To find the pressure that gives BaMgSe2 (R-3m) a minimum optical phonon frequency of 96 cm⁻¹ (within 1 cm⁻¹), I ran Quantum ESPRESSO 7.5 with PBE at several settings. We can only run it at 0, 2, 4 and 6 GPa.

The first run, at 0 GPa, gave 89 cm⁻¹. The value from the first run was too low, and that run already used an extreme setting. So the search can only go one way. 2 GPa comes next and gives 96 cm⁻¹. This lies within the tolerance of the target. The search took two runs.